Screening films that contain oxygen for a target ionisation energy

The question here is which of 10 films that contain oxygen has an ionisation energy of 5.367 eV, to within 0.200 eV. I calculated the ionisation energy of the candidates one after another with HSE06, using the unnamed code. The crystal structures were relaxed beforehand with r2SCAN. The band gap of every candidate is known from earlier calculations and is given in the following table.

| candidate | crystal structure | film | band gap (eV) |
|---|---|---|---|
| LiNbO2(11-20) | P6_3/mmc | 4.3 Å | 0.6 |
| Nb2Cu3O8(010) | P-1 | 4.8 Å | 3.3 |
| AuO(001) | C2/c | 5.1 Å | 0.8 |
| Ba2Sr2P2O(100) | I4/mmm | 9.6 Å | 1.1 |
| BaSrCa2Sb2O(100) | I4mm | 9.6 Å | 0.7 |
| KLaTiO4(100) | P4/nmm | 3.8 Å | 4.9 |
| ZrO2(101) | P4_2/nmc | 5.9 Å | 5.2 |
| WO3(11-20) | P6/mmm | 12.4 Å | 1.9 |
| Mg4NiO5(100) | C2/m | 8.6 Å | 0.3 |
| ScGaCu2O4(11-20) | P-3m1 | 4.6 Å | 2.1 |

For films that contain oxygen, previous results indicate that the ionisation energy is mostly higher when the band gap is larger. This guided my selection.

I started the search with LiNbO2(11-20), whose ionisation energy came out as 3.233 eV. The value falls short of the target. I therefore chose a candidate with a larger band gap, namely ScGaCu2O4(11-20) (2.1 eV), and obtained 4.945 eV. Since the result is below the target, the next candidate was Nb2Cu3O8(010), with a larger band gap of 3.3 eV. This gave 9.407 eV. After three runs, the search ends without a match. The results so far, together with the rule that guided the search, place the wanted crystal at a band gap between 2.1 eV and 3.3 eV, yet none of the untried candidates falls in that interval. The closest value I obtained was 4.945 eV, for ScGaCu2O4(11-20).